# Search among crystals of space group P-3m1 for a target maximum zone-centre phonon frequency without LO shift

We have been working through 11 crystals of space group P-3m1 to find one with a maximum zone-centre phonon frequency without LO shift of 609.7 cm⁻¹, within 20.0 cm⁻¹, by calculating the maximum zone-centre phonon frequency without LO shift of each candidate in turn with PET-OMat-S in UPET 0.3.1. The mean nearest-neighbour distance of each candidate is known from earlier calculations and is listed in the table below.

\begin{tabular}{lr}
\hline
candidate & mean nearest-neighbour distance (Å) \\
\hline
AgPtSn2 & 2.78 \\
CoRu2Si6 & 2.38 \\
MgPb2SeS2 & 2.87 \\
VMnP2 & 2.33 \\
Hf2VO6 & 2.13 \\
AuPd5Sn6 & 2.78 \\
Cd2SnS3 & 2.79 \\
NaInB2C2 & 2.01 \\
CrWN2 & 2.09 \\
Cd3Te2Se & 2.98 \\
MnCo6 & 2.45 \\
\hline
\end{tabular}

Earlier results for crystals of space group P-3m1 show that those with a larger mean nearest-neighbour distance mostly have a lower maximum zone-centre phonon frequency without LO shift, and this was used to guide the choice of candidates.

Our starting point was Cd2SnS3, for which the calculation gave 236.4 cm⁻¹. This is too low, so we turned next to a crystal with a smaller mean nearest-neighbour distance, namely VMnP2, whose mean nearest-neighbour distance is 2.33 Å. It gave 383.1 cm⁻¹. As that fell short of the target, CrWN2 followed, a crystal with a smaller mean nearest-neighbour distance (2.09 Å), and it gave 608.1 cm⁻¹. This is the crystal that was sought, so the search ended here after three runs.